### Which of the crystals that contain tin has the wanted band gap?

Consider 9 crystals that contain tin. Using mBJ in VASP, we calculate the band gap candidate by candidate until one reaches 4.05 eV within 0.10 eV. The crystal structures used here had been relaxed beforehand with another method, PBEsol.

Before any calculation, the mean atomic mass of all candidates is known. It is listed below.

| candidate | structure | mean atomic mass (u) |
|---|---|---|
| RbLaSn2O6 | I-42m | 55.78 |
| Si3SnO8 | Imm2 | 27.58 |
| Si2SnC3 | I-4m2 | 35.15 |
| SnPbTeS | Cm | 121.39 |
| Mg2GeSnO6 | R3 | 33.59 |
| HfGe2SnO8 | Cmm2 | 47.54 |
| MgSnO3 | R32 | 38.20 |
| Rb2HgSnTe4 | I-42m | 125.08 |
| ZnSnP2 | I-42d | 61.51 |

For crystals that contain tin, earlier results indicate that mean atomic mass and band gap mostly run against each other. A higher mean atomic mass tends to mean a smaller value of band gap, and we let this steer the search.

1. For HfGe2SnO8, our first candidate, the result is 3.57 eV.
2. We are below the target and therefore move to a lower mean atomic mass. For Si2SnC3, at 35.15 u, we find 1.90 eV.
3. Contrary to our rule of thumb, Si2SnC3 takes us further from the target. Clearly the mean atomic mass does not decide everything, and the search goes on. We are below the target and therefore move to a lower mean atomic mass. For Si3SnO8, at 27.58 u, we find 4.85 eV.
4. A linear estimate from the last two points places the target at a mean atomic mass of roughly 29.63 u. We therefore take Mg2GeSnO6 (33.59 u), the nearest of those left, and obtain 4.13 eV.

This is the crystal we were looking for, and it took four runs to find it.